For HfSe2 (CdI2 type), the strain along [11-20] under uniaxial stress is varied until the uniaxial stress is 1.7 GPa within 0.2 GPa. Each run is a PBE+D3(BJ) calculation in GPAW. Runs are possible only at -1.6, -0.8, +0.8 and +1.6 %.

The first run, at −1.6 %, gives −1.9 GPa.

Current result too low, and more stretching needs more tensile stress, so the search moves to −0.8 %. Result: −0.9 GPa.

By a straight line through the last two points, the target lies at about +1.28 %. The run at +1.6 %, the closest setting available, gives 1.7 GPa.

Close enough to 1.7 GPa, and the search stops here.